Dependence of the mean nearest-neighbour distance of La2ScInO6 (P2_1/c) on pressure

Problem: find the pressure at which the mean nearest-neighbour distance of La2ScInO6 (P2_1/c) reaches 2.128 Å within 0.002 Å. The mean nearest-neighbour distance is calculated with PBEsol in the unnamed code. Runs can be performed at 0, 3, 6 and 9 GPa, and at no other setting.

The first run, at 0 GPa, gives 2.164 Å. The setting 3 GPa is chosen next, since the value so far is too high and pressure usually brings the atoms closer together. The calculation at 3 GPa gives 2.151 Å. A straight line through the last two runs reaches the target at about 8.3 GPa. The nearest available setting is 9 GPa, which gives 2.128 Å. The tolerance is met, and no further runs are needed. The search took three runs.